The volume per atom of Ta3SbO10 (Pmm2) as a function of strain along [001] under uniaxial stress: locating the target

The question for Ta3SbO10 (Pmm2) is at which strain along [001] under uniaxial stress its volume per atom reaches 13.913 Å³, within 0.010 Å³. We are answering it with PBEsol calculations in VASP. Runs are only possible at -1.2, 0, +1.2 and +2.4 %.

First up is the run at 0 %, which gives 13.815 Å³.

Our current value is too low, and stretching a crystal usually gives it more volume. That tells us which side to search, so the next setting was +2.4 %, giving 13.959 Å³.

Drawing a straight line through the last two results puts the target near +1.6 %. We ran the closest available setting, +1.2 %, and got 13.888 Å³.

Settings +1.2 % and +2.4 % are neighbours, and the target of 13.913 Å³ lies between their results, but neither result is within the tolerance. The closest is +1.2 %, with 13.888 Å³. A straight line between the two results reaches 13.913 Å³ at about +1.6 %.